The biaxial strain in the (010) plane that brings the band gap of MgSiN2 (Pna2_1) to 3.884 eV ± 0.008 eV is sought, using PBE in VASP. Calculations can be set up at -0.5, 0, +0.5 and +1 % and at no other settings.

A first calculation at 0 % yields 3.993 eV. This is too high, and one run does not show which direction lowers it. A second run at +0.5 % gives 3.942 eV.

A linear estimate from the last two runs puts the target at about +1.07 %. The run at +1 %, the closest setting, gives 3.888 eV. The result lies within the tolerance, and no further runs are needed.